Calculations with SevenNet-l3i5 in SevenNet were used to find the strain along [001] under uniaxial stress giving ZnSnAsP (I2_12_12_1) a transverse strain of 0.28 %, within 0.05 %. Runs were possible only at the following settings: -1.5, -0.75, +0.75 and +1.5 %.

The search began at -1.5 %, which gave 0.54 %. So far the value had been too high. It is known that a crystal that is stretched in one direction usually shrinks across it. On that basis -0.75 % was chosen next, and it gave 0.27 %. This was close enough to 0.28 %, and the search was closed after two runs. Interpolated between the runs, exactly 0.28 % would have been reached at about -0.778 %.